The aim is a density of states near the Fermi level of 0.684 states/eV per atom for Cr2AlC (P6_3/mmc), within 0.005 states/eV per atom, and the setting to vary is the biaxial strain in the (10-10) plane. Each run is an r2SCAN calculation in VASP. I should add that the structures themselves were relaxed earlier with PBEsol, not with the method used for these values. I can only run the calculation at -2, -1, 0, +1 and +2 %, so I will restrict the search to these settings.

The first run, at 0 %, gives 0.710 states/eV per atom. The value is too high. With only one run I cannot yet tell in which direction to move, so I make a second run at +2 %, which gives 0.761 states/eV per atom.

If the value changed linearly, the target would be reached at about -1.0 %. The closest available setting is -1 %. It gives 0.686 states/eV per atom. The result lies within the tolerance of the target, so I am done after three runs.